Candidates among crystals that contain hafnium for a specified longitudinal speed of sound

The aim is to find, among 14 crystals that contain hafnium, a crystal with a longitudinal speed of sound of 6.603 km/s, to within 0.070 km/s. Each candidate is calculated in turn with CHGNet 0.3.0 in the chgnet package.

I start from the mean nearest-neighbour distances of the candidates, which earlier calculations provide:

| candidate | structure | mean nearest-neighbour distance (Å) |
|---|---|---|
| HfTi2TaO8 | Cmmm | 2.008 |
| Sr3HfVO7 | I4mm | 2.130 |
| ZrHfGeO6 | P3m1 | 2.125 |
| HfZn2 | cubic Laves | 2.751 |
| HfWSi2O8 | Pm | 1.883 |
| ZrHfMo2O8 | C222 | 2.049 |
| HfO2 | P4_2/mnm | 2.097 |
| Hf4C3N | Pm-3m | 2.310 |
| HfN | rock salt | 2.266 |
| BaSrHf2O6 | P4/mmm | 2.251 |
| HfTi2VO8 | Pmmm | 1.977 |
| Hf2CN | P4/mmm | 2.288 |
| HfVO4 | Pmn2_1 | 1.937 |
| ZrHfGe2O8 | C222 | 1.953 |

Guide for the choice: in earlier results for crystals that contain hafnium, crystals with a larger mean nearest-neighbour distance have mostly had a lower longitudinal speed of sound.

First, HfO2: 5.988 km/s.

The result is below the target. Next is ZrHfGe2O8, whose mean nearest-neighbour distance is smaller at 1.953 Å. It gives 6.134 km/s.

Since the value falls short, I move to a smaller mean nearest-neighbour distance and choose HfWSi2O8 (1.883 Å). The result is 6.570 km/s.

That puts it within the tolerance of the target, so this is the crystal sought, found after three runs.